Calculations with PBEsol in VASP were used to find the pressure that brings the electronic permittivity of KAlMo2O8 (P-3m1) to 3.100 within 0.010. Calculations are available only at 0, 1.5, 3, 4.5 and 6 GPa.

A first run was made at 3 GPa. It gives 3.258. As the value is above the target and its dependence on the setting is not yet known, a further run was made at 4.5 GPa, yielding 3.315. The last two results, connected by a straight line, meet the target at about -1.2 GPa. At 0 GPa, the closest available setting, the result is 3.101. This is within the tolerance, and the search ends after three runs.